We seek the strain along [0001] under uniaxial stress for which the calculated volume per atom of Ti2CoNiO6 (R3) equals 10.68 Å³ within 0.01 Å³. All runs use PET-OMat-S in UPET. Runs can be carried out at 0, +1.2, +2.4 and +3.6 %, and at no other setting.

At 0 %, the starting point, the result is 10.46 Å³. The value so far is too low. Since stretching a crystal usually gives it more volume, the next setting is +1.2 %, which gives 10.53 Å³. A straight line through the last two points puts the target near +3.8 %. We run at +3.6 %, the nearest available setting, and obtain 10.67 Å³. The target is reached within the tolerance after three runs, and the search ends here.

The following table gives the runs in the sequence in which they were carried out.

<table>
<tr><th>strain (%)</th><th>volume per atom (Å³)</th></tr>
<tr><td>0</td><td>10.46</td></tr>
<tr><td>1.2</td><td>10.53</td></tr>
<tr><td>3.6</td><td>10.67</td></tr>
</table>